Which of 11 crystals that contain silicon has a bulk modulus of 157 GPa, within 5 GPa? The bulk modulus is calculated for one candidate at a time with PBE in CP2K.

The following values of volume per atom come from earlier calculations on the candidates.

| candidate | structure | volume per atom (Å³) |
|---|---|---|
| SiSnC2 | P6_3mc | 13.41 |
| Si2GeC | P-4m2 | 15.33 |
| Si5Sn | P3m1 | 22.84 |
| SiCO4 | F-43m | 13.64 |
| HfSiSe | P4/nmm | 18.18 |
| CoPt2Si6 | I4/mmm | 15.09 |
| Si2Ge3Sn3 | Cm | 27.66 |
| SiSn | R-3m | 28.08 |
| RuSi | CsCl type | 12.74 |
| Ni3PtSiGe3 | Pm | 14.30 |
| TiSiC2 | P-4m2 | 11.88 |

Earlier results for crystals that contain silicon show that those with a larger volume per atom mostly have a lower bulk modulus. This guides the choice of the next candidate. The first candidate is SiSn, with a bulk modulus of 54 GPa. To bring the value up, a crystal with a smaller volume per atom is chosen: HfSiSe, at 18.18 Å³. It gives 115 GPa. That is too low, so a crystal with a smaller volume per atom comes next: SiCO4, whose volume per atom is 13.64 Å³. It gives 174 GPa. A linear estimate places the target at a volume per atom of about 14.95 Å³. The nearest candidate still available is CoPt2Si6, with 15.09 Å³, and its result is 156 GPa. That matches the target of 157 GPa, and the search stops with this crystal.